**Locating a target density within crystals of two elements**

Objective: identify which of 16 crystals of two elements has a density of 7.557 g/cm³, within 0.200 g/cm³. The density is calculated for one candidate at a time with PBE+D3(BJ) in VASP 6.6.1.

For guidance, the previously known mean atomic mass of each candidate is listed.

| candidate | structure | mean atomic mass (u) |
|---|---|---|
| ScF3 | ReO3 type | 25.5 |
| YSb | rock salt | 105.3 |
| Ag2O | Pn-3m | 77.2 |
| PbS | R3m | 119.6 |
| CrI3 | R-3 | 108.2 |
| Al2O3 | Pnnm | 20.4 |
| InSb3 | Cu3Au type | 120.0 |
| MoTe2 | P1 | 117.0 |
| ZnAu | CsCl type | 131.2 |
| GaAs | zinc blende | 72.3 |
| MgB2 | P6/mmm | 15.3 |
| MoTe2 | P2_1/m | 117.0 |
| CdSe4 | Pm-3m | 85.7 |
| GeI2 | CdI2 type | 108.8 |
| SnSe | zinc blende | 98.8 |
| AlN | P6_3/mmc | 20.5 |

Earlier results for crystals of two elements show that those with a higher mean atomic mass mostly have a higher density. This guides the choice of candidates. Run 1, GaAs: 5.242 g/cm³. Since the value falls short of the target, the search moves to a higher mean atomic mass. YSb, at 105.3 u, gives 6.086 g/cm³. Below target. Selecting a higher mean atomic mass: InSb3, mean atomic mass 120.0 u, result 7.527 g/cm³. This crystal is the one sought, and the search ends.